**Setting the transverse strain of Sr2HfFeO6 (Fm-3m) by strain along [001] under uniaxial stress**

The goal is the strain along [001] under uniaxial stress at which Sr2HfFeO6 (Fm-3m) has a transverse strain of -0.42 %, to within 0.05 %. Each run uses PBE in the unnamed code. The available settings are -2, -1, +1 and +2 %. No others can be computed.

A first calculation at +1 % gives -0.22 %.
So far the result is too high. We know that a crystal that is stretched in one direction usually shrinks across it. That points to +2 %, which gives -0.42 %.
This meets the target, -0.42 %, within the tolerance. The search took two runs.